Searching oxygen interstitials for a target defect formation energy

Target: a defect formation energy of -2.178 eV ± 0.200 eV, among 13 oxygen interstitials. Each defect formation energy is calculated individually with LDA in CP2K 2026.2. Earlier calculations give the following values of maximum shift of a host atom for the candidates.

<table>
<tr><th>candidate</th><th>crystal structure</th><th>defect</th><th>max. shift of a host atom (Å)</th></tr>
<tr><td>Al</td><td>fcc</td><td>O interstitial, cell of 28 atoms</td><td>0.1</td></tr>
<tr><td>ZnAl2S4</td><td>spinel</td><td>O interstitial, cell of 29 atoms</td><td>0.7</td></tr>
<tr><td>Si3Ge3N8</td><td>C2</td><td>O interstitial, cell of 29 atoms</td><td>0.5</td></tr>
<tr><td>BiBrO</td><td>P4/nmm</td><td>O interstitial, cell of 25 atoms</td><td>0.7</td></tr>
<tr><td>K3I2Cl</td><td>C2/m</td><td>O interstitial, +2.4% biaxial strain in the (11-20) plane, cell of 25 atoms</td><td>0.7</td></tr>
<tr><td>GaP</td><td>zinc blende</td><td>O interstitial, cell of 33 atoms</td><td>0.5</td></tr>
<tr><td>Al4AsP3</td><td>I-42m</td><td>O interstitial, −0.5% biaxial strain in the (001) plane, cell of 41 atoms</td><td>0.4</td></tr>
<tr><td>Mg2H2O3</td><td>P-3m1</td><td>O interstitial, cell of 29 atoms</td><td>1.1</td></tr>
<tr><td>Si</td><td>R-3m</td><td>O interstitial, −2% biaxial strain in the (111) plane, cell of 33 atoms</td><td>0.4</td></tr>
<tr><td>GaAl3N4</td><td>R-3m</td><td>O interstitial, cell of 33 atoms</td><td>0.7</td></tr>
<tr><td>SiGeSn2O8</td><td>Cmm2</td><td>O interstitial, cell of 25 atoms</td><td>0.6</td></tr>
<tr><td>MgIn2S4</td><td>spinel</td><td>O interstitial, cell of 29 atoms</td><td>0.5</td></tr>
<tr><td>Ag2O</td><td>P4_2/nnm</td><td>O interstitial, +1.5% biaxial strain in the (001) plane, cell of 25 atoms</td><td>0.5</td></tr>
</table>

Earlier results for oxygen interstitials show that those with a larger maximum shift of a host atom mostly have a higher defect formation energy. This guides the choice of the next candidate. Starting with the O interstitial in Ag2O, we obtain a defect formation energy of 0.702 eV. Too high. The next candidate, the O interstitial in Al4AsP3, has a smaller maximum shift of a host atom of 0.4 Å and gives -2.215 eV. With this result, the sought crystal is found and the search is complete.